Which share of Be replaced by Mn gives BeSe (zinc blende) the wanted volume per atom

This search looks for the share of Be replaced by Mn that gives BeSe (zinc blende) a volume per atom of 19.84 Å³, within 0.40 Å³. Each run is a calculation with SevenNet-l3i5 in SevenNet. The calculations could be run only at 0, 25, 50, 75 and 100 %.

The first run, at 100 %, gives 26.22 Å³. The first result, from an end of the range, was too high. All remaining settings lie on one side of it. The next choice is 50 %. That run returns 21.71 Å³. A linear estimate from the last two runs puts the target near 29 %. We run at 25 %, the nearest setting. The result is 19.67 Å³. That is within the tolerance, so the search ends here.

The table below lists every run described above, in the order in which it was made.

\begin{tabular}{lr}
\hline
share replaced (\%) & volume per atom (Å³) \\
\hline
100 & 26.22 \\
50 & 21.71 \\
25 & 19.67 \\
\hline
\end{tabular}